RbLuSe2 (R-3m): setting the volume per atom through the choice of strain along [0001] under uniaxial stress

I searched for the strain along [0001] under uniaxial stress that gives RbLuSe2 (R-3m) a volume per atom of 28.77 Å³, accepting a deviation of 0.05 Å³. All runs used PBEsol with CP2K. Runs are possible at -3, -1.5, 0, +1.5 and +3 % and at no other settings.

At +3 %, the calculation gives 29.35 Å³. At this point the result is too high. It is known that stretching a crystal usually gives it more volume, so the search moves to +1.5 %. This gives 29.10 Å³. Drawing a straight line through the two most recent points puts the target near -0.5 %, so the next run is at 0 %, the closest setting available, and it yields 28.86 Å³. Since the previous step helped but did not suffice, -3 % was tried next and gave 28.42 Å³. The results at -3 % and 0 % are on either side of the target. A run at -1.5 %, in between, gave 28.63 Å³. Between -1.5 % and 0 %, two adjacent settings, the result passes the target of 28.77 Å³, but neither lies within the tolerance. The search therefore concludes without a match. The nearest result is that of 0 %, at 28.86 Å³, and a straight line between the two results suggests the target would be reached at approximately -0.6 %.

The table that follows lists each of the runs described above, in the order in which they were carried out.

```
strain (%)  volume per atom (Å³)
3                          29.35
1.5                        29.10
0                          28.86
-3                         28.42
-1.5                       28.63
```